We search among 8 crystals that contain antimony for a crystal with a maximum zone-centre phonon frequency without LO shift of 628.69 cm⁻¹, within 20.00 cm⁻¹. We calculate the maximum zone-centre phonon frequency without LO shift for one candidate at a time with PBE in the unnamed plane-wave code. Earlier calculations provide the volume per atom of each candidate, listed in the following table.

```
candidate  structure  volume per atom (Å³)
In2SbP          P3m1                  31.3
GaInSbP       P222_1                  28.1
InSb        wurtzite                  36.5
RhSb3           Im-3                  25.7
In4SbAs2P       Pmm2                  30.4
K4TaSbO6          P3                  17.9
InBSbAs          R3m                  21.8
Al2InSbP2       P3m1                  25.6
```

The choice of candidates follows a trend seen in earlier results for crystals that contain antimony. In these, a larger volume per atom usually comes with a lower maximum zone-centre phonon frequency without LO shift.

We start with K4TaSbO6 and obtain a maximum zone-centre phonon frequency without LO shift of 770.40 cm⁻¹. The result lies above the target, which points to InBSbAs with its larger volume per atom of 21.8 Å³. It yields 675.65 cm⁻¹. From a straight line through the two most recent results, the target corresponds to a volume per atom of about 23.7 Å³. The closest remaining crystal is Al2InSbP2 (25.6 Å³), with a result of 411.15 cm⁻¹. The search ends here without a match. Taken together with the rule that guides the search, the results so far place the wanted crystal at a volume per atom between 21.8 Å³ and 25.6 Å³, yet none of the untried candidates lies in that range. The closest result is that of InBSbAs, with 675.65 cm⁻¹.